**Searching over the thickness of a film with (110) faces for a wanted band gap of Sr2SeS (P4/mmm)**

This search concerns Sr2SeS (P4/mmm). We want its band gap to come to 2.845 eV, within 0.010 eV, by choosing the thickness of a film with (110) faces. Each setting is calculated with r2SCAN in GPAW. The runs are limited to 6.2, 9.3, 12.4 and 15.5 Å.

We begin with 12.4 Å. This gives 2.881 eV. Too high so far. A single run cannot show the direction. We therefore try 6.2 Å, which gives 3.130 eV.

The result moved away from the target. We therefore try 15.5 Å, in the other direction. The result is 2.843 eV. At 15.5 Å, the result is 2.843 eV. This lies within the tolerance. The search ends after three runs.